A crystal with the wanted volume per atom among crystals of space group P6/mmm

Here is the search for a volume per atom of 11.46 Å³, within 0.70 Å³, among 12 crystals of space group P6/mmm. Each candidate was calculated in turn with LDA in VASP.

Here are the known values of the mean atomic mass for all the candidates.

```
candidate  mean atomic mass (u)
Te                        127.6
CoSn                       88.8
Hf                        178.5
Pd                        106.4
WB2                        68.5
W                         183.8
Be                          9.0
Bi                        209.0
P                          31.0
Cr                         52.0
Os                        190.2
C                          12.0
```

Among crystals of space group P6/mmm, a higher mean atomic mass has mostly gone with a larger volume per atom in earlier results. That steered which candidate I picked next.

The first candidate was CoSn, and its volume per atom came out as 15.94 Å³. With the result too high, Cr came next because of its lower mean atomic mass (52.0 u). It gave 11.10 Å³. That matches the target of 11.46 Å³, so the search among the crystals ended here after two runs.